We sought, among 10 crystals that contain rhodium, a crystal with a maximum zone-centre phonon frequency without LO shift of 204.3 cm⁻¹ to within 8.0 cm⁻¹. Candidates were calculated one after another with HSE06 using the unnamed plane-wave code. The candidates and their previously known mean atomic mass are as follows.

```
candidate,structure,mean atomic mass (u)
PtRhSi,half-Heusler,108.7
Al2CuRh3,P4/mmm,71.0
PtRh2,Immm,133.6
Al3Rh2Ru,P4/mmm,64.6
In2Rh,P4/mmm,110.8
NbRhIr2,P4/mmm,145.1
Ta2Al3Rh,P6_3/mmc,91.0
Rh7Sn,Fm-3m,104.9
Ta6RhIr,Pm-3,172.6
Cu2Rh,CdI2 type,76.7
```

Earlier results establish a tendency within crystals that contain rhodium: those with a higher mean atomic mass mostly have a lower maximum zone-centre phonon frequency without LO shift. The candidates were chosen with this in mind.

The first candidate, Al2CuRh3, gives a maximum zone-centre phonon frequency without LO shift of 383.7 cm⁻¹. As the result exceeds the target, we turned to a crystal with a higher mean atomic mass, namely PtRh2 (133.6 u), which yields 186.6 cm⁻¹. The value lies below the target. The next candidate, In2Rh, has a lower mean atomic mass of 110.8 u and gives 208.8 cm⁻¹. This agrees with the target of 204.3 cm⁻¹ within the tolerance, so this crystal is the one sought, identified after three runs.